Target: a uniaxial stress of 3.3 GPa for YSc2In2N5 (R-3m), within 0.6 GPa, reached by adjusting the strain along [1-100] under uniaxial stress. Each run is a MACE-MPA-0+D3(BJ) calculation in MACE. Calculations are possible at -2, -1, +1 and +2 % and at no other setting.

The first run is made at +2 %. Result: 5.6 GPa. The value so far is too high. Since more stretching needs more tensile stress, +1 % was run next. It gave 2.9 GPa. The target is reached within the tolerance, and the search is stopped.